The question here is which of 15 crystals that contain calcium has a volume per atom of 24.96 Å³, within 0.40 Å³. I calculated the volume per atom for one candidate at a time with MACE-MPA-0 in MACE.

The search draws on the known mean atomic mass of each candidate, given in this table.

```json
[
  {"candidate": "SrCaTi2O6 (Pmm2)", "mean atomic mass (u)": 32},
  {"candidate": "BaCaHf2O6 (I-42m)", "mean atomic mass (u)": 63},
  {"candidate": "Ca4Se3SO12 (Pm)", "mean atomic mass (u)": 31},
  {"candidate": "CaRu2PbO6 (P4/mmm)", "mean atomic mass (u)": 55},
  {"candidate": "CaFe2Se4 (spinel)", "mean atomic mass (u)": 67},
  {"candidate": "CaRhSO2 (P4/mmm)", "mean atomic mass (u)": 41},
  {"candidate": "CaTiO3 (Imma)", "mean atomic mass (u)": 27},
  {"candidate": "CaTaO3 (cubic perovskite)", "mean atomic mass (u)": 54},
  {"candidate": "CaCoNiSb2 (I-4m2)", "mean atomic mass (u)": 80},
  {"candidate": "Ca2ZnCdO4 (P-42m)", "mean atomic mass (u)": 40},
  {"candidate": "CaLa2TiO6 (P2_1/c)", "mean atomic mass (u)": 46},
  {"candidate": "BaCaZn2Ge2 (P-6m2)", "mean atomic mass (u)": 76},
  {"candidate": "CaIn2C2 (P2/m)", "mean atomic mass (u)": 59},
  {"candidate": "Ca2RhO4 (Cmce)", "mean atomic mass (u)": 35},
  {"candidate": "CaZn3O4 (R3m)", "mean atomic mass (u)": 38}
]
```

For crystals that contain calcium, earlier results indicate that the volume per atom is mostly larger where the mean atomic mass is higher. I chose the candidates accordingly.

I began with Ca4Se3SO12, which gave 14.84 Å³. To bring the value up, I chose BaCaZn2Ge2, whose mean atomic mass is higher at 76 u. Its result was 25.19 Å³. Its value matches the target of 24.96 Å³ within the tolerance, so this is the crystal I was looking for.